### Selecting from crystals that contain gallium by band gap

I wanted to find which of 11 crystals that contain gallium has a band gap of 1.66 eV, within 0.06 eV, calculating the band gap for one candidate at a time with PBE in CP2K. All structures used here had first been relaxed with r2SCAN.

The candidates and their known mean atomic mass are as follows.

```
candidate          mean atomic mass (u)
GaAuTe2 (C2/m)                   130.47
Ga6As3P2N (Cm)                    59.92
Ga2InBN4 (P3m1)                   40.14
YGa6InN8 (C2/m)                   45.88
GaB5Sb6 (Cm)                      71.19
Sc2GaN3 (Cmc2_1)                  33.61
Sc3GaN4 (C2/m)                    32.58
CeGa6Pd (P4/mmm)                  83.11
Al2GaP3 (Imm2)                    36.10
GaAlAs2 (Cm)                      61.64
Sc2Al3GaN6 (Amm2)                 27.05
```

Earlier results for crystals that contain gallium link the two properties: a higher mean atomic mass mostly means a smaller band gap. I pick the candidate accordingly. Starting candidate: GaB5Sb6, result 0.28 eV. The result is below the target. Next came Sc2Al3GaN6, with a lower mean atomic mass of 27.05 u, which gave 1.62 eV. This crystal is the one I was looking for.